Screening crystals that contain lithium by bulk modulus

Using MACE-MPA-0+D3(BJ) in MACE, we searched among 9 crystals that contain lithium for one whose bulk modulus is 32 GPa, allowing a deviation of 2 GPa, and calculated the candidates one by one. Earlier calculations have already given the mean nearest-neighbour distance for every candidate, and these values are collected in the following table.

\begin{tabular}{lr}
\hline
candidate & mean nearest-neighbour distance (Å) \\
\hline
Li2SnS2O (P1) & 2.115 \\
NaLiS2 (P-6m2) & 2.427 \\
Li7Ag2N3 (R-3m) & 2.031 \\
Li2GeS3 (Cmc2\_1) & 2.260 \\
Li2CdGeO4 (C222\_1) & 1.871 \\
NaLi2Sb (P6\_3mc) & 2.806 \\
Li2NbVO6 (R-3) & 1.919 \\
LiMg2AlSe4 (I-42m) & 2.456 \\
SrLi4N2 (I4\_1/amd) & 2.026 \\
\hline
\end{tabular}

For crystals that contain lithium, previous results indicate that the bulk modulus tends to be lower where the mean nearest-neighbour distance is larger, and the choice of the next candidate followed this trend. We began with Li2NbVO6 and obtained a bulk modulus of 146 GPa. With the value above the target, we moved to NaLi2Sb, whose mean nearest-neighbour distance of 2.806 Å is larger, and found 32 GPa. With this result the sought crystal had been found, and no further candidates were examined.